This section concerns the thickness of a film with (11-20) faces needed for the band gap of Li2BrCl (P3m1) to reach 6.69 eV, within a tolerance of 0.01 eV. I ran HSE06 calculations in VASP at successive settings. The structures used here had been relaxed with PBEsol in advance. Calculations can be carried out only at the following settings: 4, 8, 12 and 16 Å.

I began at 8 Å and obtained 6.53 eV.

With the result below the target and no direction yet known, I tried 4 Å next, which gave 6.69 eV. With this value inside the tolerance, I stopped the search after two runs in total.